Which of 14 crystals of space group P4mm has a mean nearest-neighbour distance of 2.7726 Å, within 0.0300 Å? The mean nearest-neighbour distance is calculated with rev-vdW-DF2 in VASP, one candidate at a time.

We already know the mean atomic mass of all candidates:

```
candidate    mean atomic mass (u)
MgSn3O4                      55.6
Mg4Te3Se                     69.9
NbCr2WN2                     68.1
NbCr2MoN2                    53.5
GaInPI                       85.6
Cd4TeSeS2                    90.0
Cd8Te2Se3S3                  93.0
CaZnSn2Se4                   82.3
MgGeSn4O6                    55.6
Mn2GePbO6                    48.6
InFePBr                      70.4
ZnCdCuO3                     48.2
ZnCu3S4                      48.0
SnPb3Se4                    132.0
```

For crystals of space group P4mm, earlier results suggest that the mean nearest-neighbour distance tends to be larger when the mean atomic mass is higher. We let this guide the search. A calculation for InFePBr comes first and yields 2.5653 Å. This is too low, so we turn to a crystal with a higher mean atomic mass: GaInPI, with 85.6 u. It gives 2.8295 Å. From a straight line through the last two results we estimate a mean atomic mass of 82.3 u. The nearest candidate left is CaZnSn2Se4, with 82.3 u, giving 2.7531 Å. Since this crystal meets the target, the search is finished after three runs.